The question is which of 14 point defects in crystals that contain sulfur has a change in volume per atom of 1.1 %, within 0.2 %. The change in volume per atom is calculated with PBE+D3(BJ) in VASP, one candidate at a time. The following values of the distance to the site's neighbours were calculated earlier. There is one per candidate.

| candidate | crystal structure | defect | mean distance to neighbours (Å) |
|---|---|---|---|
| TaMoS4 | P-6m2 | Re-doped, cell of 24 atoms | 2.40 |
| BiSbTe2S | R3m | Cl-doped, cell of 35 atoms | 3.08 |
| WMoSe2S2 | Pm | 25% N | 2.00 |
| W2Mo2Se5S3 | P3m1 | Bi-doped, cell of 36 atoms | 2.79 |
| MoS2 | P6_3/mmc | Bi-doped, +1% biaxial strain in the (0001) plane, cell of 24 atoms | 2.61 |
| VWS4 | P-6m2 | 25% P | 2.42 |
| PtSnSe3S | P3m1 | Sb-doped, cell of 24 atoms | 2.87 |
| WMo2S6 | Cm | Bi-doped, cell of 27 atoms | 2.66 |
| WMoS4 | P-6m2 | Re-doped, cell of 24 atoms | 2.39 |
| ZrHfNbS6 | Cm | 16.7% P | 2.52 |
| Hf2TeSe2S | P3m1 | Br-doped, +1.2% biaxial strain in the (0001) plane, cell of 24 atoms | 2.81 |
| TiMoSe2S2 | P-6m2 | Br-doped, cell of 24 atoms | 2.64 |
| TiSnS4 | P3m1 | Bi-doped, cell of 24 atoms | 2.67 |
| Sn2Se3S | P-3m1 | 5.56% Cl | 2.80 |

Among point defects in crystals that contain sulfur, a larger distance to the site's neighbours usually goes with a larger change in volume per atom. The search uses this to pick the next candidate.

The first crystal tried is Sn2Se3S with 5.56% Cl, with a change in volume per atom of 0.4 %. The last result is too low. A larger distance to the site's neighbours should help, so Sb-doped PtSnSe3S (2.87 Å) is calculated. It gives 0.5 %. This lies below the target. Next is Cl-doped BiSbTe2S, whose distance to the site's neighbours is larger, at 3.08 Å. Its result is 1.0 %. The result is within the tolerance of the target. This crystal is the answer, found after three runs.